Tuning the density of WSnO5 (Pm) by biaxial strain in the (001) plane

At which biaxial strain in the (001) plane does the density of WSnO5 (Pm) reach 6.45 g/cm³, within 0.02 g/cm³? SevenNet-l3i5 calculations in SevenNet 0.13.0 answer this. You can run the calculation at -1.6, -0.8, 0, +0.8 and +1.6 %, but at no other setting.

The first run, at 0 %, gives 6.34 g/cm³. The current result is too low. Because stretching a crystal usually lowers its density, the step goes to -1.6 %. It gives 6.51 g/cm³. The linear estimate from the last two runs is about -1.04 %, so the next run is at -0.8 %, the closest available setting: 6.42 g/cm³. The target 6.45 g/cm³ is bracketed by the neighbouring settings -1.6 % and -0.8 %, but neither result is close enough, so the search stops without a hit. -0.8 % is closest at 6.42 g/cm³. Interpolating linearly yields about -1.07 %.